We want the strain along [001] under uniaxial stress at which Li5SbO5 (C2/m) has a minimum optical phonon frequency of 185.3 cm⁻¹, within 2.0 cm⁻¹. To find it, runs are made with PBEsol in VASP 6.6.1. Runs are possible at -3, -1.5, 0, +1.5 and +3 % and at no other settings.

At 0 %, the starting point, the result is 174.3 cm⁻¹. The result falls short of the target, but it does not tell us which way to go. A second run at -1.5 % gives 180.9 cm⁻¹. A linear estimate from the last two runs puts the target at roughly -2.5 %. We therefore run at -3 %, the closest available setting, and obtain 185.9 cm⁻¹. The result falls within the tolerance, so no further runs are needed. In all, three runs were made.